Among 9 crystals that contain cadmium, one with an elastic constant C33 of 83.08 GPa, within 4.00 GPa, was sought. Candidates were calculated one after another with PET-OMat-S in UPET.

Each candidate's volume per atom, as obtained in earlier calculations, is given in the following table.

```
candidate           volume per atom (Å³)
CdHgTeS (P3m1)                     31.56
MnCdSe2 (R3m)                      27.75
BaCd2Sb2 (P-3m1)                   33.66
Cd8TeSe4S3 (R3m)                   29.21
Cd5TeSe2S2 (I-4m2)                 29.52
CdNi2Ag2Ge (P-6m2)                 15.40
Y4CdAs4S (R3m)                     32.67
LaCdGe (P-6m2)                     26.14
CdRhGe3 (I4mm)                     19.21
```

Among crystals that contain cadmium, a larger volume per atom had mostly gone with a lower elastic constant C33 in earlier results. The search used this as a guide, within crystals that contain cadmium only.

The first candidate was CdNi2Ag2Ge, with a calculated elastic constant C33 of 168.67 GPa.

Too high. A larger volume per atom was sought, and MnCdSe2, at 27.75 Å³, gave 68.97 GPa.

A straight line through the last two results put the target at a volume per atom of about 26.00 Å³. Of the remaining candidates, LaCdGe came nearest (26.14 Å³) and gave 78.50 GPa.

The result lay below the target. The next candidate, CdRhGe3, had a smaller volume per atom (19.21 Å³) and gave 154.72 GPa.

Across four runs, the closest result was 78.50 GPa, obtained for LaCdGe. The search rule and these results indicated that the wanted crystal should have a volume per atom between 19.21 Å³ and 26.14 Å³. None of the untried candidates fell between these values, so the search ended without a match.